I searched for the share of P replaced by As that gave B2PN (R3m) a volume per atom of 9.66 Å³ within 0.05 Å³, calculating each setting with PBEsol in VASP. Runs were possible at 0, 25, 50, 75 and 100 % and at no other settings.

My first run was at 0 %. It gave 8.71 Å³. The result from the first run, made at an end setting, was too low. Because no setting existed past that end, the search could only continue in one direction, and 25 % gave 8.94 Å³.

The step was in the right direction but too small. Going further to 75 % gave 9.43 Å³. A linear estimate from the previous two points gave about 98 %. I ran the nearest available setting, 100 %, which gave 9.69 Å³. The result was within the tolerance, which ended the search after four runs.

The table below lists every run from above, in the order it was made.

| share replaced (%) | volume per atom (Å³) |
|---|---|
| 0 | 8.71 |
| 25 | 8.94 |
| 75 | 9.43 |
| 100 | 9.69 |